At which biaxial strain in the (001) plane does the minimum direct gap of Hf2SiGeO8 (I-4) reach 6.66 eV, to within 0.01 eV? Calculations with HSE06@PBE in GPAW 26.7.0 answer this. Before these calculations, each structure was relaxed using r2SCAN. The available settings are 0, +0.5, +1 and +1.5 %, and no others.

Starting at +1 %, the value comes out at 6.57 eV. This falls short, but a single run gives no direction. A second run, at +1.5 %, gives 6.47 eV. Drawing a straight line through the last two results puts the target near +0.55 %. At +0.5 %, the nearest available, the value is 6.66 eV. This lies close enough to the target of 6.66 eV, and the search stops after three runs.